The biaxial strain in the (110) plane is varied until the volume per atom of ZrTi2CN2 (I4/mmm) lies within 0.04 Å³ of 10.28 Å³. The volume per atom is obtained with r2SCAN in VASP 6.6.1. Only the settings -4.5, -3, -1.5 and 0 % are available for calculation.

The first run, at -4.5 %, gives 10.06 Å³.

The last result was too low. The relevant physical fact is that stretching a crystal usually gives it more volume. Accordingly, -3 % was chosen next. This run gave 10.30 Å³.

The deviation from 10.28 Å³ is within the tolerance. In total, the search took two runs.

Exactly 10.28 Å³ corresponds to about -3.13 % when interpolated between the runs.